## Locating the biaxial strain in the (001) plane at which CsBr (rock salt) reaches a set mean nearest-neighbour distance

Using Quantum ESPRESSO with PBE, we vary the biaxial strain in the (001) plane for CsBr (rock salt) until its mean nearest-neighbour distance comes to 3.6710 Å, within 0.0100 Å. Only the settings -4.5, -3, -1.5 and 0 % can be computed, and the search is restricted to them.

A first run at 0 % yields 3.6933 Å. So far the result is too high. It is known that stretching a crystal usually moves its atoms apart. This points to -1.5 % as the next setting, which yields 3.6380 Å. Neither -1.5 % nor 0 % meets the tolerance, although the target of 3.6710 Å lies between their results and the two settings are neighbours. The closest result is 3.6933 Å, from 0 %. Drawing a straight line between both results gives about -0.6 % for the target.